Which of 10 crystals that contain carbon has a bulk modulus of 126.4 GPa, within 6.0 GPa? To find out, we calculate the bulk modulus with PET-MAD-S 1.6 in UPET, one candidate at a time.

Earlier calculations already give the formation energy of each candidate, as listed below.

| candidate | structure | formation energy (eV/atom) |
|---|---|---|
| Si7Ge3C4 | R3m | 0.2763 |
| Si3Ge4SnPbC | Cm | 0.3164 |
| GeSnPb3C3 | Pm | 1.1304 |
| Zr3Hf3CN5 | P2/m | -1.8463 |
| SiSn3C4 | P-43m | 0.5365 |
| HfSi3Ge2C2 | Cm | 0.0363 |
| GeSn3C2 | Cmc2_1 | 0.6543 |
| LuAl3C3 | P6_3/mmc | -0.5092 |
| HfTi3As3C | R3m | -0.9082 |
| ZrTa6C7 | C2/m | -0.7862 |

Previous results give us a rule of thumb for crystals that contain carbon. When their formation energy is higher, their bulk modulus is mostly lower, and this guides the choice. Our first calculation, for HfTi3As3C, gives 145.1 GPa. The result is above the target, so we turn to a crystal with a higher formation energy, namely LuAl3C3 (-0.5092 eV/atom), which gives 149.8 GPa. So LuAl3C3 went the wrong way. The rule of thumb does not always hold, and the formation energy is only part of the picture. Since the value is too high, we pick HfSi3Ge2C2, whose formation energy is higher at 0.0363 eV/atom. The result is 124.7 GPa. So this is the crystal we set out to find, and it took three runs to get there.